This study searches among 11 crystals that contain carbon for one with a maximum zone-centre phonon frequency without LO shift of 837 cm⁻¹, to within 9 cm⁻¹, calculating candidates one by one with PET-OMAD-S in UPET 0.3.1. Each candidate's mean atomic mass, which is already available, is given in the table below.

| candidate | structure | mean atomic mass (u) |
|---|---|---|
| Na4Au2TeC | Amm2 | 78 |
| Si3SnPbC3 | P3m1 | 56 |
| HfTa2C3 | Immm | 96 |
| TiTa4WC6 | P3m1 | 86 |
| ZrHf3P3C | Amm2 | 91 |
| TiAl3C3 | P6_3/mmc | 24 |
| Ta3NbC4 | Pmmm | 85 |
| WC | zinc blende | 98 |
| Ta3VC4 | P2_1/m | 80 |
| TiTa2MoC2 | P3m1 | 88 |
| Sc4TeSeC2 | R3m | 51 |

In earlier results for crystals that contain carbon, candidates with a higher mean atomic mass have mostly had a lower maximum zone-centre phonon frequency without LO shift. This is used here to narrow the choice.

Starting with Ta3VC4, we obtain 729 cm⁻¹. The value is below the target. The next candidate therefore has a lower mean atomic mass: Si3SnPbC3, at 56 u, gives 833 cm⁻¹. This crystal meets the requirement, and the search is complete after two runs.